**Finding the biaxial strain in the (0001) plane that gives Si (P6_3/mmc) the wanted minimum optical phonon frequency**

This search concerns Si (P6_3/mmc). We want the biaxial strain in the (0001) plane at which its minimum optical phonon frequency is 160.1 cm⁻¹, within 0.5 cm⁻¹. All runs use spline MEAM in LAMMPS. The available settings are 0, +1.2, +2.4 and +3.6 %. No other values can be used.

We start at 0 %. The result is 156.7 cm⁻¹.

The first run used the setting at one end of the range, and its value is too low. Only settings on one side are left. The next run uses +1.2 %. It gives 160.2 cm⁻¹.

We are close enough to 160.1 cm⁻¹ now, so we stop. In total we made two runs.